At which biaxial strain in the (001) plane does TlSbO2 (P4mm) reach a band gap of 1.30 eV, within 0.01 eV? This is determined by calculations with r2SCAN+D3(BJ) in GPAW 26.7.0. Crystal structures were relaxed with PBE+D3(BJ) before these calculations. The permitted settings are -2.25, -1.5, -0.75 and 0 %. No other values can be requested.

Starting value: 1.36 eV at 0 %. The search started at an end of the setting range. That run gave a value above the target, so the remaining candidates all lie on one side of it. -1.5 % is next and gives 1.24 eV. The last two runs, joined by a straight line, give an estimate of -0.75 %. At -0.75 %, the nearest setting available, the result is 1.30 eV. The result matches 1.30 eV within the tolerance. The search ends after three runs.

For reference, the complete list of runs follows, ordered by time of execution.

| strain (%) | band gap (eV) |
|---|---|
| 0 | 1.36 |
| -1.5 | 1.24 |
| -0.75 | 1.30 |